**Adjustment of biaxial strain in the (001) plane to set the density of Ga3InSb2As2 (Cmm2)**

The aim was to find the biaxial strain in the (001) plane at which the density of Ga3InSb2As2 (Cmm2) reached 5.31 g/cm³, within 0.01 g/cm³. This was answered with SevenNet-0 calculations in SevenNet. No runs were possible between or beyond the listed settings, which were -1, 0, +1 and +2 %.

The first run, at 0 %, gave 5.26 g/cm³.

The result up to this point was too low, and stretching a crystal usually lowers its density. The search therefore went on with −1 %, which gave 5.31 g/cm³.

The value lay within the tolerance, which ended the search.